Finding the biaxial strain in the (010) plane that gives VNiPt (Imm2) a chosen density

For VNiPt (Imm2), the biaxial strain in the (010) plane is varied until the density reaches 12.845 g/cm³ within 0.010 g/cm³, with each run calculated by CHGNet 0.3.0 in the chgnet package. At settings other than -3.6, -2.4, -1.2 and 0 %, no runs could be done.

We start at 0 %, which gives 12.813 g/cm³.

Up to this point the value was too low. It is known that stretching a crystal usually lowers its density, so the search moved to −1.2 % and obtained 12.885 g/cm³. Settings −1.2 % and 0 % are neighbours, and their results bracket 12.845 g/cm³. Since neither result falls within the tolerance, no setting was found. The closest result, 12.813 g/cm³, belongs to 0 %. A linear estimate places the target at about −0.5 %.